The task is to find the strain along [001] under uniaxial stress at which the volume per atom of SiGeO4 (Cmmm) reaches 8.654 Å³, within 0.006 Å³. This is determined by calculations with PBEsol in Quantum ESPRESSO. Settings other than -2, -1, 0, +1 and +2 % cannot be run.

A first calculation at 0 % yields 8.628 Å³. Stretching a crystal usually gives it more volume, and the value so far is too low. The next run accordingly uses +2 % and yields 8.690 Å³.

A straight line through the last two runs reaches the target at about +0.8 %. The nearest available setting is +1 %, which gives 8.658 Å³. This is within the tolerance, and the search ends.